Using ABINIT with PBEsol, we search for the strain along [001] under uniaxial stress at which the band gap of AlGa3O6 (Cm) equals 2.638 eV to within 0.009 eV. Only the following settings can be computed: -1.5, 0, +1.5 and +3 %.

We begin at 0 %, which gives 2.693 eV. That lies above the target. To see which direction helps, we add a run at -1.5 %, and obtain 2.746 eV. A linear estimate from the last two runs points to about +1.6 %. The nearest setting we can use is +1.5 %, and it gives 2.634 eV. That lies close enough to the target of 2.638 eV, and the search is complete after three runs.